What thickness of a film with (11-20) faces gives CdZnS2 (P3m1) the minimum direct gap we want?

The question here is which thickness of a film with (11-20) faces brings the minimum direct gap of CdZnS2 (P3m1) to 2.098 eV, within 0.030 eV. We answer it with PBEsol calculations in Quantum ESPRESSO. Only 3.9, 5.9, 7.9 and 9.8 Å are available as settings for the runs.

At 3.9 Å, the first calculation comes out at 2.627 eV.

The opening run sat at one end of the range of settings, and its value was too high. With only one direction left to explore, we move to 5.9 Å, which produces 2.262 eV.

That was a step the right way, but not a big enough one. At 7.9 Å, further along, the result is 2.110 eV.

That is close enough, and the search ends.